Among 12 crystals of two elements, one with a band gap of 4.376 eV, within 0.040 eV, is to be found. Candidates are calculated one by one with MS2 in VASP. These calculations start from structures that had already been relaxed with PBE+D3(BJ). To guide the search, we use the mean atomic mass of each candidate, which is already available:

```
candidate,structure,mean atomic mass (u)
ZrS2,CdI2 type,52
WS2,R3m,83
TeSe5,P2,87
SnSe2,CdI2 type,92
SbTe,P6_3/mmc,125
SbTe,P-3m1,125
RuSe2,P6_3/mmc,86
RuSe2,Pa-3,86
InSe,R3m,97
PtSe2,CdI2 type,118
GeF2,Pnma,37
TiTe2,CdI2 type,101
```

We can be guided by a trend seen before in crystals of two elements: those with a higher mean atomic mass mostly have a smaller band gap.

Our first choice is InSe, which gives 0.636 eV. The result is below the target. The next candidate should have a lower mean atomic mass, so we take GeF2 (37 u) and obtain 4.350 eV. Since this crystal meets the target, the search is finished after two runs.